This search aims to identify, among 14 crystals of space group Cm that contain sulfur, one whose Young's modulus equals 56 GPa within 1 GPa. The Young's modulus of each candidate is computed individually with SevenNet-0 in SevenNet 0.13.0. For each candidate, the volume per atom has already been calculated. The values are as follows.

```
candidate      volume per atom (Å³)
Zn5Cd3Se3S5                  23.610
MgSn4Se2S3                   25.059
MnCdSeS                      26.012
MgCd4Se2S3                   21.526
Cd3Pb3Te3SeS2                28.050
Mg6Te3SeS2                   28.892
In2Se2S                      30.373
MgCd4HgSe3S3                 27.707
Hg5Se2S3                     28.544
Zn5CdSe3S3                   22.863
Cd7Te4Se2S                   32.898
Mg3HgS4                      24.072
Cd3Pb3Te3Se2S                28.562
Cd3Hg3Se2S4                  27.901
```

For crystals of space group Cm that contain sulfur, the Young's modulus is mostly lower where the volume per atom is larger, according to earlier results. This relation informs the selection.

The first crystal taken up is Cd7Te4Se2S, and its Young's modulus is found to be 28 GPa.

Because the result lies below the target, the choice falls on a crystal with a smaller volume per atom, namely MgSn4Se2S3 (25.059 Å³). The calculated value is 49 GPa.

From the last two results, a straight line gives a volume per atom of about 22.446 Å³ as the estimate for the target. The candidate closest to it among those remaining is Zn5CdSe3S3 (22.863 Å³), for which the calculation gives 61 GPa.

Joining the last two results by a straight line places the target near a volume per atom of 23.778 Å³. Among the candidates left, Zn5Cd3Se3S5 (23.610 Å³) is the closest, and its calculation yields 54 GPa.

The search was closed after four runs. The range in which the sought volume per atom should lie, 22.863 Å³ to 23.610 Å³, was inferred from the accumulated results and the guiding rule. No untried candidate falls within it. The closest result was 54 GPa, obtained for Zn5Cd3Se3S5.